The onset of strong absorption of SiSbTe3 (R-3) as a function of share of Te replaced by S

For SiSbTe3 (R-3), we need the share of Te replaced by S at which its onset of strong absorption comes to 1.56 eV within 0.04 eV. We find it with r2SCAN+D3(BJ) runs in VASP 6.6.1. Any run has to use one of 0, 33.3, 50, 83.3 and 100 %.

A first run at 50 % returns 1.69 eV. This lies above the target. A second run at 0 % sets the direction and gives 1.38 eV.

A straight line through the last two runs reaches the target at about 29 %. The nearest available setting is 33.3 %, which gives 1.56 eV. Since this falls within the tolerance, no further run is needed.